Which of the crystals of space group P3_121 has the wanted density

Out of 13 crystals of space group P3_121, we want one whose density comes to 2.8 g/cm³, with a tolerance of 0.2 g/cm³. The density is computed with PBE in VASP, one candidate after another. For every candidate, the mean atomic mass is known beforehand and listed here.

```
candidate  mean atomic mass (u)
BSbO4                        33
BPO4                         18
BNO4                         15
HgS                         116
CdS                          72
Te                          128
BeF2                         16
BeCl2                        27
GeO2                         35
BeBr2                        56
HgTe                        164
ZnS                          49
ZrO2                         41
```

For crystals of space group P3_121, earlier results suggest that the mean atomic mass and the density rise together: a higher mean atomic mass mostly means a higher density. The choice of candidate follows this rule. Our first candidate, HgTe, gives a density of 8.1 g/cm³. We are above the target. The next crystal, ZrO2, has a lower mean atomic mass (41 u) and gives 2.7 g/cm³. That matches the target within the tolerance, and the search ends with this crystal.